**WS2 (P6_3/mmc): finding the right biaxial strain in the (0001) plane for a target band gap**

At which biaxial strain in the (0001) plane does the band gap of WS2 (P6_3/mmc) come to 0.767 eV, give or take 0.030 eV? We answer this with r2SCAN+D3(BJ)-ATM runs in the unnamed code. The available settings are limited to -2.4, -1.2, 0, +1.2 and +2.4 %, and the answer must be sought among these.

The first run, at 0 %, gives 1.171 eV. That is too high, and one run doesn't show which way to go, so we tried -2.4 % next. It gives 1.269 eV. Wrong direction. We switched to +1.2 % on the other side and got 1.010 eV.

The last step helped but didn't reach the target. Next, +2.4 %, with 0.758 eV. +2.4 % does it, with 0.758 eV. That is four runs in total. If we interpolate between the runs, the exact value of 0.767 eV falls at about +2.36 %.